The question is which of 10 crystals that contain indium reaches a bulk modulus of 44 GPa, within 4 GPa. Each candidate is calculated in turn, with PET-OMat-S in UPET 0.3.1.

Earlier calculations give the mean nearest-neighbour distance of each candidate. The table lists them.

```
candidate,structure,mean nearest-neighbour distance (Å)
In3AsP2,C222_1,2.5985
In4NiAu,P4/mmm,2.7439
Ta2In3,P4/m,2.9140
AlGaIn4N6,Cm,2.0527
Ga3In4Sb4As3,Cm,2.6391
Ti4AlInC2,P-6m2,2.3299
YAl2InN4,Pm,1.9724
In6SbAs5,P3m1,2.6922
AlIn6As5N2,Cm,2.3780
In2SeS2,C2,2.6168
```

For crystals that contain indium, earlier results link mean nearest-neighbour distance and bulk modulus. A larger mean nearest-neighbour distance mostly comes with a lower bulk modulus. The choice below follows this.

1. AlGaIn4N6 is calculated first. The bulk modulus is 135 GPa.
2. Too high. So the next candidate has a larger mean nearest-neighbour distance. This is In6SbAs5, at 2.6922 Å. Result: 46 GPa.

This crystal meets the target. The search is complete.